This section searches 15 crystals that contain boron for one with a band gap of 0.41 eV within 0.10 eV. Each candidate's band gap is calculated in turn with r2SCAN, using VASP. Each structure had already been relaxed with PBE+D3(BJ), and these calculations were performed on the resulting geometries.

Each candidate's mean atomic mass is known beforehand and is given in the table below.

| candidate | mean atomic mass (u) |
|---|---|
| AlB4As5 (Fmm2) | 44 |
| B4PN3 (Pmm2) | 15 |
| AlB4P5 (Fmm2) | 23 |
| InB5N6 (P3m1) | 21 |
| InB5N6 (P-62m) | 21 |
| Al3B5As8 (Pm) | 46 |
| Ga2B3AsN4 (R3m) | 30 |
| GaB5P2N4 (Cm) | 20 |
| ScB5N6 (P-62m) | 15 |
| AlBN2 (P-6m2) | 16 |
| B6SbN5 (Amm2) | 21 |
| ScAlB10N12 (Imm2) | 15 |
| AlB4N5 (Fmm2) | 14 |
| BSbP2 (P3m1) | 49 |
| B6PN5 (Amm2) | 14 |

Previous results show a tendency, within crystals that contain boron, for a higher mean atomic mass to go with a smaller band gap. This informs the order in which candidates are examined.

The first candidate is ScB5N6, whose band gap comes out at 2.86 eV.

Since the result is above the target, Ga2B3AsN4 is chosen next for its higher mean atomic mass of 30 u. Its result is 0.00 eV.

This is too low, so a crystal with a lower mean atomic mass comes next: AlB4P5, whose mean atomic mass is 23 u. It gives 0.41 eV.

AlB4P5 meets the target with 0.41 eV, after three runs.